For HfTiO4 (P-4m2), we looked for the pressure at which the mean nearest-neighbour distance was 1.9619 Å, give or take 0.0004 Å. We ran LDA in VASP at one setting after another. We could only run calculations at 0, 3, 6, 9 and 12 GPa, so we limited the search to these settings.

At 0 GPa, the first calculation gave 1.9707 Å. We were too high at this stage. Since pressure usually brings the atoms closer together, we moved to 6 GPa, on the side that should correct this. That run gave 1.9666 Å.

A straight line through the last two runs reached the target at about 12.9 GPa. The nearest setting available was 12 GPa, which gave 1.9622 Å. The value lay within the tolerance, and the search was complete after three runs.